Target: a strain normal to the plane of 0.542 % ± 0.100 % for Sr2TiMnO6 (P4/mmm). The setting varied is biaxial strain in the (001) plane, and each run is a PBEsol calculation in CP2K 2026.2. The available settings are limited to -1.6, -0.8, +0.8 and +1.6 %.

The first run, at +0.8 %, gives -0.472 %. The current value is too low, and a crystal that is stretched in a plane usually gets thinner across it. The search therefore continued with -1.6 %, which produced 0.995 %. On a straight-line estimate the target falls at about -0.86 %, so the next run is at the nearest setting, -0.8 %. It gives 0.490 %. The result falls within the tolerance, which completes the search.